Finding a suitable band gap among crystals that contain gallium

Among 11 crystals that contain gallium, we search for one whose band gap equals 0.35 eV to within 0.02 eV. Each candidate is calculated in turn with PBE in the unnamed code.

Each candidate's mean nearest-neighbour distance is known from earlier calculations. These values are shown below.

| candidate | mean nearest-neighbour distance (Å) |
|---|---|
| AlGa4In3As8 (P3m1) | 2.517 |
| GaIn3As4 (R3m) | 2.605 |
| GaInSe3 (R3c) | 2.576 |
| Sc3Ga2N5 (C2/m) | 2.132 |
| Ga5As4P (R3m) | 2.454 |
| Ga3Ni3P4Cl4 (Imm2) | 2.324 |
| Ga2InAs2P (Imm2) | 2.452 |
| AlGa4Sb3P2 (Cm) | 2.508 |
| AlGaSbAs (R3m) | 2.541 |
| AlGaSeO6 (P-42_1m) | 1.856 |
| Mg4GaNi5 (P4/m) | 2.554 |

The choice of candidates is guided by earlier results for crystals that contain gallium, in which a larger mean nearest-neighbour distance usually came with a smaller band gap. For AlGaSbAs, the first candidate, the calculated band gap is 0.25 eV. That falls short of the target, which points to a smaller mean nearest-neighbour distance. The next candidate is Ga5As4P (2.454 Å), and it yields 0.37 eV. Since this result falls within the tolerance, this is the crystal that was sought, found after two runs.